Using the unnamed code with r2SCAN, several runs were made to find the biaxial strain in the (0001) plane at which Ti (hcp) has a product of resistivity and mean free path of 11.83 ×10⁻¹⁶ Ω m², allowing a difference of 0.03 ×10⁻¹⁶ Ω m². Only a fixed set of settings is available for the runs, namely -1.6, -0.8, 0, +0.8 and +1.6 %.

A first run is made at -0.8 %, and it gives 12.18 ×10⁻¹⁶ Ω m².

The value is above the target. Since a single run does not show the direction, a second run at +0.8 % is needed, and it gives 12.03 ×10⁻¹⁶ Ω m².

This moved in the right direction, but not by enough. A run further on, at +1.6 %, gives 11.85 ×10⁻¹⁶ Ω m².

This is within the tolerance of the target, so the search ends here.